At which pressure does Na2VMn3O8 (R-3m) attain a maximum atomic spin moment of 2.50 μB (tolerance 0.01 μB)? This is addressed with LDA calculations performed in SIESTA. Crystal structures were relaxed beforehand with PBEsol. Calculations are available only at the following settings: 0, 2, 4 and 8 GPa.

The first run, at 2 GPa, gives 2.58 μB. Too high. To determine the trend, a second run is made at 4 GPa, yielding 2.55 μB. From a straight line through the last two runs, the target lies at about 7.3 GPa. The run at 8 GPa, the closest available setting, gives 2.50 μB. With this result inside the tolerance, the search concludes after three runs.